I wanted to find, among 13 crystals of space group Fm-3m that contain oxygen, one with a mean nearest-neighbour distance of 2.217 Å give or take 0.004 Å. Each candidate was calculated in turn with MACE-MPA-0 in MACE. These are the candidates and their mean atomic mass, which I already had.

```
candidate  mean atomic mass (u)
La2TiNiO6                  48.0
Ca2TiPbO6                  43.1
ScTaPb2O6                  73.6
SrTi2PbO6                  48.7
TaMn2AlO6                  41.4
La2TiCoO6                  48.1
Ba2CaIrO6                  60.3
Ba2TaInO6                  66.6
SrTi2SnO6                  39.8
Ba2TlRuO6                  67.6
K2NbVO6                    31.8
Sr2TiSnO6                  43.8
Sc6Ga2O                    47.2
```

I chose the next candidate using a trend from earlier results: for crystals of space group Fm-3m that contain oxygen, a higher mean atomic mass mostly means a larger mean nearest-neighbour distance. I started with Ba2CaIrO6, which gives 2.194 Å. That is too low. The next candidate has a higher mean atomic mass. It is Ba2TaInO6, at 66.6 u, and it gives 2.218 Å. So this crystal is the answer, after two runs.